In this example, runs with rSCAN in GPAW are made at different settings of pressure until the density of AlRh (CsCl type) lies within 0.02 g/cm³ of 8.32 g/cm³. Calculations are available only at the following settings: 0, 3, 6 and 12 GPa.

Starting at 0 GPa, the calculation gives 8.10 g/cm³. Result so far: too low. Physical basis for the next step: pressure raises the density. Next setting: 3 GPa, giving 8.21 g/cm³. A straight line through the last two points puts the target near 6.0 GPa. We run at 6 GPa, the nearest available setting, and obtain 8.32 g/cm³. Since this value is within the tolerance, no further run is needed. In total, the search took three runs.